# Density of Sn6O (P-31m) as a function of pressure

At which pressure does the density of Sn6O (P-31m) reach 7.582 g/cm³, within 0.040 g/cm³? PBEsol calculations in VASP answer this. The answer is limited to the computed settings, which are 0, 2, 4 and 8 GPa.

First run: 0 GPa, giving 7.352 g/cm³. The value so far is too low. Since pressure raises the density, the next run uses 2 GPa, which gives 7.582 g/cm³. This is within the tolerance of the target, and the search ends after two runs.